## A target volume per atom among crystals of two elements

To find which of 13 crystals of two elements reaches a volume per atom of 21.20 Å³ within 0.90 Å³, the candidates are calculated one by one with PBE in VASP. Already known for all candidates, the mean atomic mass is collected in the table below.

```
candidate    structure  mean atomic mass (u)
SnF2        P2_12_12_1                    52
CaRu7           P6/mmm                    93
AlN              I-42m                    20
Ti4B             Im-3m                    40
AgI2            P4/mmm                   121
CdAg2      cubic Laves                   109
ZnS4                C2                    39
ZrSe3           P2_1/m                    82
Zr7B             P-6m2                    81
MoTe2             Cmmm                   117
Sb2Se5          P6/mmm                    91
Zn2S             P-62m                    54
ScH          rock salt                    23
```

For crystals of two elements, earlier results indicate that a higher mean atomic mass usually comes with a larger volume per atom. The search uses this as a guide.

The first candidate is Zn2S, with a volume per atom of 17.66 Å³. Too low a result points to a higher mean atomic mass, and Zr7B, at 81 u, is calculated next, yielding 21.71 Å³. Here the tolerance is met, and this crystal is the one that was looked for.